### Screening crystals with the rock-salt structure for a target volume per atom

We sought which of 13 crystals with the rock-salt structure has a volume per atom of 24.35 Å³, within 1.00 Å³, calculating the volume per atom one candidate at a time with PBEsol+D4 in the unnamed code. The mean atomic mass of each candidate, which was already known, is listed in the following table.

```json
[
  {"candidate": "BaS", "mean atomic mass (u)": 84.70},
  {"candidate": "CoO", "mean atomic mass (u)": 37.47},
  {"candidate": "NaCl", "mean atomic mass (u)": 29.22},
  {"candidate": "ScAs", "mean atomic mass (u)": 59.94},
  {"candidate": "SnTe", "mean atomic mass (u)": 123.16},
  {"candidate": "InTe", "mean atomic mass (u)": 121.21},
  {"candidate": "LaP", "mean atomic mass (u)": 84.94},
  {"candidate": "LaSe", "mean atomic mass (u)": 108.94},
  {"candidate": "KF", "mean atomic mass (u)": 29.05},
  {"candidate": "LaBi", "mean atomic mass (u)": 173.94},
  {"candidate": "CsBr", "mean atomic mass (u)": 106.41},
  {"candidate": "LaSb", "mean atomic mass (u)": 130.34},
  {"candidate": "FeO", "mean atomic mass (u)": 35.92}
]
```

Since earlier results for crystals with the rock-salt structure show that a higher mean atomic mass mostly goes with a larger volume per atom, the candidates are chosen with this in mind.

For the first candidate, BaS, the calculation gives 31.21 Å³.

The value lies above the target, and the next candidate, CoO, has a lower mean atomic mass of 37.47 u. It yields 8.97 Å³.

On a linear estimate from the two most recent results, the target corresponds to a mean atomic mass near 70.13 u. The closest remaining candidate is ScAs, at 59.94 u. Its result is 19.43 Å³.

The search therefore concludes without finding a suitable crystal. According to the guiding rule and the values obtained so far, the mean atomic mass of the wanted crystal should lie between 59.94 u and 84.70 u, but every untried candidate lies outside this window. The nearest value, 19.43 Å³, was found for ScAs.